# A target minimum direct gap: choosing among crystals of three elements

The task: among 13 crystals of three elements, find one with a minimum direct gap of 0.9 eV, within 0.2 eV. Each candidate takes an HSE06 calculation in the unnamed plane-wave code, run one after another. Each candidate's volume per atom is known from earlier calculations and is shown below.

| candidate | volume per atom (Å³) |
|---|---|
| Ba3MoO6 (C2/m) | 16.738 |
| NbAgN2 (R-3m) | 13.351 |
| ZnMoO4 (P2/c) | 10.991 |
| MgSiO3 (Cmcm) | 8.088 |
| AgSbS (Pnma) | 27.465 |
| LuTaO4 (Cmc2_1) | 13.094 |
| YCuO2 (P6_3/mmc) | 15.326 |
| Cd2SiO4 (I4/mmm) | 10.411 |
| Mg2Cd3S5 (I-4m2) | 24.322 |
| SrMgO2 (P4/mmm) | 13.866 |
| Zn6SeS5 (P-62m) | 16.989 |
| Pb7Se2S5 (C2/m) | 27.359 |
| Nb6PbO16 (Amm2) | 12.872 |

For crystals of three elements, earlier results suggest that the minimum direct gap is mostly smaller when the volume per atom is larger. We let this guide the search. The calculation for Ba3MoO6, the first candidate, gives 3.8 eV. The result is above the target, so we move to a larger volume per atom. The crystal Pb7Se2S5, at 27.359 Å³, gives 0.8 eV. That matches 0.9 eV closely enough, and we have found our crystal.